## Finding a target band gap among crystals of space group P31m

We search among 15 crystals of space group P31m for one with a band gap of 5.0 eV. A difference of 0.2 eV is allowed. Each candidate is calculated in turn with r2SCAN in the unnamed plane-wave code. The crystal structures were relaxed beforehand with PBE. The known values of the mean atomic mass are these:

| candidate | mean atomic mass (u) |
|---|---|
| PtPb2 | 203.16 |
| PtSn2 | 144.17 |
| Cd6TeSe2S3 | 88.02 |
| Ga5InAs3P3 | 65.09 |
| Zr3HfNb2C3N3 | 59.67 |
| AlB2Sb3P6 | 49.98 |
| Nb5Mn5Si6 | 56.73 |
| Al5InN6 | 27.81 |
| Al5GaP6 | 32.54 |
| Zr5Mn5Si6 | 56.21 |
| Al5BN6 | 19.15 |
| AlB5N6 | 13.76 |
| Ga6Sb3AsP2 | 76.71 |
| Mg2Zn3SnSe3S3 | 58.05 |
| AlGa5N6 | 38.30 |

Earlier results for crystals of space group P31m show a pattern. Those with a higher mean atomic mass mostly have a smaller band gap. We use this to choose the next candidate. The search begins with Zr5Mn5Si6, which gives 0.0 eV. The value is below the target. Next comes AlB5N6, whose mean atomic mass is lower at 13.76 u. The result is 5.7 eV. A linear estimate through the two most recent results gives a mean atomic mass of about 18.97 u. Of the candidates still available, Al5BN6 lies nearest at 19.15 u, and its result is 5.0 eV. So this is the crystal we were looking for.